KLaRu2O6 (Amm2): setting the mean nearest-neighbour distance by biaxial strain in the (001) plane

Target: a mean nearest-neighbour distance of 2.139 Å for KLaRu2O6 (Amm2), within 0.002 Å. The setting varied is biaxial strain in the (001) plane, and each run uses MACE-MPA-0+D3(BJ) in MACE. No settings other than 0, +1.5, +3 and +4.5 % are available for calculation.

The first run, at 0 %, gives 2.115 Å. So far the value is too low. It is known that stretching a crystal usually moves its atoms apart. Accordingly, +3 % is tried next and gives 2.138 Å. The result is close enough to the target, and no further runs are needed.